# Locating a target mean nearest-neighbour distance for Si5Sn (Imm2) by scanning the pressure

For Si5Sn (Imm2), the pressure giving a mean nearest-neighbour distance of 2.385 Å within 0.001 Å is sought through optB86b-vdW calculations in VASP. We considered exclusively the values 0, 0.5, 1 and 1.5 GPa.

Starting from 0.5 GPa, the result is 2.390 Å. The value so far is too high. Since pressure usually brings the atoms closer together, the next run uses 1.5 GPa and gives 2.380 Å.

Following a straight line through the latest pair of runs points to roughly 1.00 GPa. The calculation at 1 GPa returns 2.385 Å. This lies within the tolerance of the target, so the search ends after three runs.